# Li2AgGe (R-3m): reaching a target lattice parameter a by varying the pressure

For Li2AgGe (R-3m), the pressure is changed until the lattice parameter a comes to 4.443 Å, within 0.007 Å. Method: PBE. Program: the unnamed code. Runs are available only at 0, 1.5, 3 and 6 GPa.

First run: 0 GPa, giving 4.480 Å. The value is too high, and pressure usually shortens the lattice parameters. So 3 GPa comes next. It gives 4.405 Å. A straight line through the two latest runs meets the target at about 1.5 GPa. At 1.5 GPa, the nearest setting, the run gives 4.440 Å. That is close enough to 4.443 Å. Search done after three runs.

Runs, in the order made:

```
pressure (GPa)  a (Å)
0               4.480
3               4.405
1.5             4.440
```